Sought: the pressure at which Ba2ZrTiO6 (Pmm2) has a minimum direct gap of 2.605 eV, within 0.006 eV. Calculated with PBE in VASP. The available settings are limited to 0, 3, 6, 9 and 12 GPa.

At 9 GPa the result is 2.668 eV.

The result lies above the target, and a single run gives no direction. The run at 12 GPa gives 2.605 eV. The result is within the tolerance, and the search stops.